# Search over pressure for a target mean nearest-neighbour distance in Cr2GaCo (Heusler)

At which pressure does the mean nearest-neighbour distance of Cr2GaCo (Heusler) come to 2.5430 Å, within 0.0020 Å? We answer this with RPBE runs in VASP. The setup allows runs at 0, 1.5, 3, 4.5 and 6 GPa and at no other settings.

We begin with 0 GPa, which yields 2.5762 Å. So far the value is too high, and pressure usually brings the atoms closer together. This points to 3 GPa as the next setting. It gives 2.5586 Å.

Drawing a straight line through the last two points puts the target near 5.7 GPa. At 6 GPa, the nearest option, we obtain 2.5430 Å. That lies close enough to 2.5430 Å, and the search ends after three runs.

All runs so far appear here in order:

```
pressure (GPa)	mean nearest-neighbour distance (Å)
0	2.5762
3	2.5586
6	2.5430
```